**The lattice parameter c of TiIrO4 (Cmmm) as a function of share of O replaced by N**

The aim here is to find the share of O replaced by N that gives TiIrO4 (Cmmm) a lattice parameter c of 3.0631 Å, within 0.0006 Å. I ran the calculations with r2SCAN in the unnamed code. The settings are limited to 0, 3.12, 6.25 and 12.5 %, so any run has to use one of them.

I started at 12.5 %, which gave 3.0389 Å. The first run, made at the limit of the available settings, produced a value that was too low. All remaining candidates therefore lay on one side of it, and of these I took 3.12 %, which gave 3.0613 Å.

The value moved the right way, not far enough. At 0 %, further on, I got 3.0644 Å. This search ended without a match. 0 % and 3.12 % are next to each other among the available settings, and their results enclose 3.0631 Å, yet both fall outside the tolerance. I record 0 % as the closest, with 3.0644 Å. Interpolating linearly between them puts the target at about 1.3 %.

I collect all the runs from this section in the following table, in the order in which they were made.

| share replaced (%) | c (Å) |
|---|---|
| 12.5 | 3.0389 |
| 3.12 | 3.0613 |
| 0 | 3.0644 |